## Control of the band gap of BaO2 (I4/mmm) through the biaxial strain in the (100) plane

We sought the biaxial strain in the (100) plane at which the band gap of BaO2 (I4/mmm) reaches 2.102 eV, within 0.001 eV. The band gap was calculated with PBEsol in VASP. Only -1.6, -0.8, 0, +0.8 and +1.6 % are available as settings for the runs.

At 0 %, the result is 2.096 eV.

This is too low. To find the direction, we made a second run at +0.8 %, which gives 2.102 eV.

The target was 2.102 eV, and this result is within the tolerance. The search ended after two runs.